The target is a volume per atom of 13.313 Å³ for HfTi2Pb3O9 (Cmmm), with a tolerance of 0.030 Å³. Runs with BLYP in SIESTA are made at different values of the pressure until it is met. Calculations are available only at 0, 2, 4, 6 and 8 GPa.

The search begins at 2 GPa, which yields 13.484 Å³.

Because pressure lowers the volume per atom, the search can respond to a value that is too high in a definite way. It continues with 4 GPa. That run gives 13.321 Å³. This result is within the tolerance. No further run is needed.